### A target effective hole mass among crystals of three elements

An effective hole mass of 0.64 mₑ, within 0.05 mₑ, is sought among 11 crystals of three elements. Candidates are calculated one after another with PBE in GPAW.

Earlier calculations give the band gap of each candidate. The table below lists them.

| candidate | structure | band gap (eV) |
|---|---|---|
| NaAsF4 | R-3m | 3.82 |
| Al4InSb5 | Imm2 | 0.80 |
| YInN2 | R-3m | 1.51 |
| AlGa5P6 | P3m1 | 1.35 |
| SiC3O8 | P3m1 | 2.12 |
| YTlS2 | R-3m | 1.48 |
| Si3SnO8 | Cmmm | 3.10 |
| Si2SeS3 | C2 | 2.83 |
| HfZnP2 | R3m | 0.52 |
| AlInO3 | R-3c | 2.03 |
| Pd2TeSe3 | P2_1 | 0.46 |

For crystals of three elements, earlier results link a larger band gap with a larger effective hole mass in most cases. The choice of the next candidate followed this rule.

The first candidate is Si2SeS3. Its effective hole mass is 1.33 mₑ. The value is too high. The search moves to a smaller band gap. YTlS2, with 1.48 eV, gives 0.35 mₑ. By a linear estimate, the target lies at a band gap of about 1.88 eV. The nearest candidate left is AlInO3 (2.03 eV). It gives 1.72 mₑ. The last two results define a straight line. It reaches the target near a band gap of 1.60 eV. YInN2, with 1.51 eV, is closest. It yields 0.62 mₑ. This is the crystal that was looked for. No further crystals were checked.